This search looked for a maximum zone-centre phonon frequency without LO shift of 322.61 cm⁻¹, within 20.00 cm⁻¹, among 10 crystals of space group C222. The maximum zone-centre phonon frequency without LO shift was computed candidate by candidate with PET-MAD-S 1.6 in UPET 0.3.1. Earlier calculations had already given the bulk modulus for every candidate. These values are shown in the table.

```
candidate  bulk modulus (GPa)
AlGa5Sb6                49.02
SiGeSn2                 64.39
V2H                    171.31
TiTa2Si6               154.78
TiNb2Si6               154.29
TiV2Si6                160.65
CuAuSn8                 53.91
Zr3HfO8                176.43
In3AsP2                 61.49
HfTi3Si8               129.62
```

Among crystals of space group C222, a higher bulk modulus had mostly gone with a higher maximum zone-centre phonon frequency without LO shift in earlier results. The search used this as a guide, within crystals of space group C222 only.

Candidate 1, V2H, gave a maximum zone-centre phonon frequency without LO shift of 1479.41 cm⁻¹. Since the value exceeded the target, AlGa5Sb6 was chosen for its lower bulk modulus of 49.02 GPa. Its result was 312.64 cm⁻¹. With this result inside the tolerance, the crystal was identified and no further candidates were examined. The search used two runs.